This memo reports a search among 12 crystals of space group P6_322 for one with a maximum zone-centre phonon frequency without LO shift of 1333 cm⁻¹, to within 30 cm⁻¹. Candidates are calculated one after another with PBEsol using VASP.

For guidance, the table gives the already known mean atomic mass of every candidate.

| candidate | mean atomic mass (u) |
|---|---|
| Pt3N | 149.81 |
| Ni3O | 48.02 |
| CO2 | 14.67 |
| SiO2 | 20.03 |
| Al5Mo | 38.48 |
| LiTaO3 | 47.18 |
| TaAl5 | 52.64 |
| Cu5W | 83.60 |
| GeO2 | 34.88 |
| Ti3N | 39.40 |
| Al5W | 53.12 |
| Hf3CN2 | 95.92 |

Earlier results for crystals of space group P6_322 show that those with a higher mean atomic mass mostly have a lower maximum zone-centre phonon frequency without LO shift. This guides the choice of candidates. A first calculation for Pt3N returns 377 cm⁻¹. With the result too low, the search moves to Al5W, whose mean atomic mass is 53.12 u, a lower value. It yields 411 cm⁻¹. That is too low, so a crystal with a lower mean atomic mass is next: CO2, with a mean atomic mass of 14.67 u. It gives 1346 cm⁻¹. This is the crystal the search was looking for, so it ends here.